The task is to find, among 12 crystals that contain phosphorus, one with a shear modulus of 164 GPa within 2 GPa. Candidates are calculated one after another using PBE+D3 in CP2K. The following table gives the mean nearest-neighbour distance for each candidate, as found in earlier calculations.

| candidate | mean nearest-neighbour distance (Å) |
|---|---|
| AlTlAsP (P3m1) | 2.51 |
| BP (R-3m) | 1.86 |
| Al4Sb2AsP (Pm) | 2.49 |
| Bi4PBrO4 (C2/m) | 2.44 |
| Al2AsP (R3m) | 2.40 |
| Al5GaAsPN4 (P3) | 1.99 |
| AlGa2As2P (I-4m2) | 2.43 |
| Al3AsP2 (P3m1) | 2.39 |
| Al2PN (R3m) | 2.03 |
| Ba2Ag2BiP (P-6m2) | 3.01 |
| AlInAsP (P3m1) | 2.49 |
| Al3SbAsP (P3m1) | 2.46 |

In earlier results for crystals that contain phosphorus, crystals with a larger mean nearest-neighbour distance have usually had a lower shear modulus. The search makes use of this trend.

First, Al3SbAsP is calculated, giving a shear modulus of 38 GPa. Since the value is too low, we try BP, whose mean nearest-neighbour distance is smaller at 1.86 Å. The result is 163 GPa. This crystal meets the requirement, so no further candidates need to be checked.